The question is at which biaxial strain in the (11-20) plane the minimum direct gap of Zn3BeS4 (P3m1) comes to 3.28 eV, within 0.02 eV. The runs use r2SCAN in GPAW. The available settings are -2, -1, 0, +1 and +2 %. No other setting can be run.

At 0 %, the first run gives 3.21 eV.

This is too low. The direction is not yet known, so a second run is made at +1 %. It gives 3.07 eV.

The value moved away from the target. So the next run goes the other way, to -1 %. It gives 3.27 eV.

This matches 3.28 eV within the tolerance. The search stops after three runs.

The runs are collected in the table below. The order is that of execution.

| strain (%) | minimum direct gap (eV) |
|---|---|
| 0 | 3.21 |
| 1 | 3.07 |
| -1 | 3.27 |